We determine the biaxial strain in the (10-10) plane at which the volume per atom of Co2NiCu (R3m) reaches 10.908 Å³ within 0.020 Å³, using PBEsol calculations in VASP. Calculations are available only at the following settings: 0, +0.8, +1.6 and +2.4 %.

The search starts at 0 %, giving 10.586 Å³. It is known that stretching a crystal usually gives it more volume. As the value so far is too low, the search moves to +1.6 %, which gives 10.799 Å³. A linear fit to the two most recent results places the target near +2.42 %. At +2.4 %, the nearest setting available, the result is 10.906 Å³. With this result inside the tolerance, the search concludes after three runs.